Among 8 crystals of space group Fmm2 that contain boron, we seek one with a density of states near the Fermi level of 0.93 states/eV per atom, allowing a deviation of 0.01 states/eV per atom. Each candidate is calculated separately with PBE, using GPAW.

Earlier calculations supply the mean nearest-neighbour distance of the candidates, and the table below gathers these values.

```
candidate,mean nearest-neighbour distance (Å)
MnCoNi2B2,2.13
Fe2NiPtB2,2.20
MnFe2NiB2,2.15
Fe2NiRuB2,2.19
Fe2CoNiB2,2.14
Fe2NiPdB2,2.20
CoNi2PtB2,2.17
FeCoNi2B2,2.13
```

Since earlier results for crystals of space group Fmm2 that contain boron show that those with a larger mean nearest-neighbour distance mostly have a lower density of states near the Fermi level, the mean nearest-neighbour distance served as a guide in choosing the next candidate.

The search starts with Fe2NiPtB2, whose density of states near the Fermi level comes out at 0.70 states/eV per atom. The result is too low. A crystal with a smaller mean nearest-neighbour distance is chosen next, namely Fe2CoNiB2, with 2.14 Å, and the calculation gives 0.93 states/eV per atom. This crystal is therefore the one the search was looking for, found after two runs.